Which of 8 crystals that contain tellurium has a mean nearest-neighbour distance of 2.976 Å, within 0.030 Å? Candidates are calculated one at a time with PET-MAD-S 1.6 in UPET. The mean atomic mass is available for all candidates and appears in the following table.

```
candidate,mean atomic mass (u)
Zn5TeS4 (I-4m2),58.27
CdPbTe2 (Fd-3m),143.70
LaTe (wurtzite),133.25
ZnHgTeS (P3m1),106.41
GeSnTe2 (Cm),111.63
PbTe (NiAs type),167.40
Zn4Te3S (P-43m),84.55
Mg3Hg3Te4Se2 (P3m1),111.92
```

For crystals that contain tellurium, earlier results link the mean atomic mass to the mean nearest-neighbour distance. Those with a higher mean atomic mass mostly have a larger mean nearest-neighbour distance. The search makes use of this trend.

The first calculation, for Zn4Te3S, gives 2.489 Å.

Since the value is too low, LaTe is taken next for its higher mean atomic mass of 133.25 u. The result is 3.114 Å.

Drawing a straight line through the last two results gives a mean atomic mass near 122.50 u. Mg3Hg3Te4Se2, with a mean atomic mass of 111.92 u, is the nearest candidate left and yields 2.732 Å.

By the search rule and the results so far, the wanted crystal should have a mean atomic mass from 111.92 u to 133.25 u. Among the untried candidates, none has a mean atomic mass in this range. The search therefore ends here. The closest result is 3.114 Å, obtained for LaTe.